## Dependence of the density of RuGeSe4 (Cmmm) on pressure

This section determines, by PBE calculations in CP2K 2026.2, the pressure for which the density of RuGeSe4 (Cmmm) is 5.940 g/cm³, within 0.009 g/cm³. Results may be obtained at 0, 0.5, 1 and 2 GPa, but not at intermediate or other settings.

The first run, at 2 GPa, gives 6.069 g/cm³. At this stage the result was too high. It is known that pressure raises the density. Accordingly, the search moved to 0.5 GPa, where the calculated value was 5.936 g/cm³. This result lies within the tolerance, and the search ended.